The target is a volume per atom of 13.44 Å³ for InAlN2 (P3m1), with a tolerance of 0.01 Å³. The setting varied is the biaxial strain in the (0001) plane. Each run uses PBE in the unnamed code. The set of possible settings was limited to 0, +0.5, +1 and +1.5 %.

At 0 %, the calculation yields 13.25 Å³. The value obtained so far is too low. Since stretching a crystal usually gives it more volume, the search moves to +0.5 %. This run gives 13.35 Å³. A linear estimate from the last two points puts the target near +0.95 %. We run at +1 %, the closest setting available. The result is 13.45 Å³. The result is within the tolerance. No further runs are needed.